Ionisation energy of AlInAsP (P3m1) as a function of thickness of a film with (11-20) faces

The question here is at which thickness of a film with (11-20) faces the ionisation energy of AlInAsP (P3m1) reaches 5.75 eV, within 0.02 eV. We answer it with calculations using HSE06@PBE in GPAW 26.7.0. The crystal structures were relaxed beforehand with a different method, PBE. Calculations are available only at the following settings: 4.1, 6.2, 8.2 and 10.3 Å.

At 4.1 Å, the first run gives 6.06 eV.

With the first run at the edge of the range and its value too high, there is just one direction left. We continue with 6.2 Å and obtain 5.79 eV.

The step helped but did not reach the target, so we continue in the same direction to 8.2 Å. The result is 5.74 eV.

That is close enough to the target of 5.75 eV, and the search ends after three runs.